Finding the biaxial strain in the (001) plane that gives NaBiS2 (I4_1/amd) a prescribed mean nearest-neighbour distance

The question to be answered is at which biaxial strain in the (001) plane the mean nearest-neighbour distance of NaBiS2 (I4_1/amd) reaches 2.8406 Å, within 0.0007 Å. It is answered by calculations with PET-OMat-S in UPET 0.3.1. Calculations can be carried out at the following settings only: 0, +1, +2 and +3 %.

At +2 %, the calculation yields 2.8367 Å.

It is known that stretching a crystal usually moves its atoms apart. With the current value too low, the setting is therefore moved to +3 %, and 2.8409 Å is obtained. This is within the tolerance, and the search is ended.